The aim here is to find the share of Y replaced by Sc that gives YNiBi (half-Heusler) a mean nearest-neighbour distance of 2.690 Å, within 0.006 Å. I ran the calculations with PET-OMAD-S in UPET. The settings are limited to 0, 25, 50, 75 and 100 %, so any run has to use one of them.

The search began at 75 %, with a result of 2.679 Å. The result lies below the target, but one run says nothing about the direction, so I added a run at 25 %. That gave 2.721 Å. The target is enclosed by the results at 25 % and 75 %, so the next run was at 50 %. That gave 2.709 Å. No setting met the tolerance. The target of 2.690 Å lies between the results for 50 % and 75 %, which are neighbouring settings, but neither result is close enough. The closer of the two is 75 %, at 2.679 Å. A straight line between the two results reaches the target at about 66 %.